Calculations at the LDA level in GPAW 26.7.0 were used to locate the strain along [0001] under uniaxial stress at which Ba2AgAuBi2 (P-6m2) attains a density of 9.015 g/cm³, to within 0.009 g/cm³. Runs can be carried out only at -3, -2, -1 and 0 %, with no intermediate settings.

The first run, at 0 %, gives 8.959 g/cm³.

So far the value is too low. It is known that stretching a crystal usually lowers its density, and the search therefore continues with -1 %, for which we obtain 9.021 g/cm³. This value is within the tolerance, so the search ends after two runs.